Which of the crystals that contain lutetium has the formation energy we want?

The search here runs through 13 crystals that contain lutetium, looking for a formation energy of -1.0618 eV/atom within 0.1000 eV/atom. Each candidate is calculated in turn with PBEsol, using SIESTA 5.4.2.

As a starting point, here is the mean nearest-neighbour distance of each candidate from earlier calculations.

\begin{tabular}{lrr}
\hline
candidate & structure & mean nearest-neighbour distance (Å) \\
\hline
LuAuO2 & P6\_3/mmc & 2.08 \\
LiLuF4 & I4\_1/a & 1.96 \\
LuTaS2 & P-6m2 & 2.51 \\
LuAl3 & Cu3Au type & 2.93 \\
LiLuF4 & P2/c & 1.98 \\
Lu2Se3 & Immm & 2.77 \\
LuYIn6 & P4/mmm & 3.20 \\
LuAl2InO6 & P4/mmm & 1.99 \\
LuCu4Pt & F-43m & 2.57 \\
Lu2CuO4 & I4/mmm & 2.07 \\
LuYO3 & P3m1 & 2.24 \\
LaLuO3 & P2\_1/m & 2.24 \\
LuMgAlO4 & I4mm & 1.87 \\
\hline
\end{tabular}

Guided by earlier results for crystals that contain lutetium, the search relies on the finding that those with a larger mean nearest-neighbour distance mostly show a higher formation energy.

Starting with LuCu4Pt, the calculation gives -0.4330 eV/atom. Since the value is above the target, LuYO3 follows, its mean nearest-neighbour distance of 2.24 Å being smaller. It returns -3.6694 eV/atom. The last two points suggest, along a straight line, a mean nearest-neighbour distance near 2.51 Å. Among those left, LuTaS2 is closest at 2.51 Å, and its result is -1.1262 eV/atom. This is the crystal the search was looking for, found after three runs.